Using PBE0@PBE in GPAW 26.7.0, candidates from 13 crystals that contain selenium are calculated one after another until one has a band gap of 2.88 eV, within 0.10 eV. The structures used here were relaxed with PBEsol in advance. Already available for all candidates is the mean atomic mass:

```
candidate,mean atomic mass (u)
MgBeSe2 (P3m1),47.8
Mg3ZnTe2SeS (Pm),63.1
Zn10TeSe8S (Cm),72.3
Ge2TeSe (R-3m),88.0
YAlSe3 (Imma),70.6
MgZnCd2Te2Se2 (P1),91.0
KLiH2Se2 (P-4m2),34.3
Mg3PbSe4 (P-43m),74.5
Mg3Zn6Cd3Se4S8 (Cm),57.3
Zn3SeS2 (R3),56.5
GaTlTeSe (P4/mbm),120.2
Zn3SeS2 (P3m1),56.5
Sr2SeSO6 (Pm),38.2
```

Earlier results show a pattern for crystals that contain selenium. Those with a higher mean atomic mass mostly have a smaller band gap, which guides the next pick.

The search starts with Zn3SeS2 (R3), which gives 3.68 eV. That is too high, so a crystal with a higher mean atomic mass is next: Zn10TeSe8S, at 72.3 u. It gives 2.67 eV. A linear estimate gives a mean atomic mass of about 69.0 u. The closest remaining candidate is YAlSe3, at 70.6 u, with 2.07 eV. This runs against the rule of thumb: YAlSe3 lands further from the target. Mean atomic mass is not the only factor. To bring the value up, Mg3Zn6Cd3Se4S8 follows, whose mean atomic mass of 57.3 u is lower. Result: 3.23 eV. The last two results, on a straight line, call for a mean atomic mass near 61.3 u. Mg3ZnTe2SeS comes closest with 63.1 u and gives 2.88 eV. This is the crystal that was sought, and the search ends.